## Ti2N (I4_1/amd): density against biaxial strain in the (001) plane

Task: find the biaxial strain in the (001) plane at which the density of Ti2N (I4_1/amd) reaches 4.989 g/cm³, within 0.020 g/cm³. Calculations with PBE in VASP 6.6.1. Runs are available only at -3, -1.5, 0, +1.5 and +3 %.

Initial setting 0 %, result 4.773 g/cm³. Value so far is too low. Since stretching a crystal usually lowers its density, the next setting is −3 %, which gives 4.986 g/cm³. This is within the tolerance around the target of 4.989 g/cm³, so the search ends here after two runs.